A search was made among 11 tin-doped crystals for a substitution energy of 1.75 eV, within 0.10 eV, with each candidate calculated in turn using PET-OMAD-S in UPET.

Values of the change in volume per atom for each candidate were available from earlier calculations and are listed in the following table.

\begin{tabular}{lrrr}
\hline
candidate & crystal structure & defect & change in volume (\%) \\
\hline
NbMoN2 & P-6m2 & Sn-doped, cell of 36 atoms & 1.90 \\
Ti2GaN & P6\_3/mmc & Sn-doped, cell of 32 atoms & 1.23 \\
CoNi3Si8 & Pm-3m & Sn-doped, cell of 24 atoms & 3.43 \\
GaN & wurtzite & Sn-doped, cell of 36 atoms & 1.87 \\
In4SbAs3 & P-43m & Sn-doped, cell of 32 atoms & 0.19 \\
Sc3InN4 & C2/m & Sn-doped, cell of 48 atoms & -0.19 \\
TiTaSi4 & Amm2 & Sn-doped, cell of 30 atoms & 2.98 \\
AlIn5N6 & P3m1 & Sn-doped, cell of 36 atoms & -0.07 \\
Zn3P2 & Ia-3 & Sn-doped, cell of 40 atoms & 1.94 \\
PtSi & Pnma & Sn-doped, cell of 32 atoms & 1.93 \\
InRh & CsCl type & Sn-doped, cell of 32 atoms & 0.10 \\
\hline
\end{tabular}

Earlier work on tin-doped crystals had shown a general tendency for a larger change in volume per atom to accompany a higher substitution energy, and the search followed this tendency. For Sn-doped Sc3InN4, the first candidate, the calculated substitution energy was 0.04 eV. To raise the result, a candidate with a larger change in volume per atom was selected, namely Sn-doped Ti2GaN (1.23 %). It gave 0.25 eV. Being too low, the result led to the choice of Sn-doped TiTaSi4, a crystal with a larger change in volume per atom of 2.98 %, which yielded 4.39 eV. A straight line through the last two results put the target at a change in volume per atom of about 1.86 %. Of the candidates left, Sn-doped GaN came nearest, at 1.87 %, and it gave 1.71 eV. This crystal matched the target of 1.75 eV, and the search ended after four runs.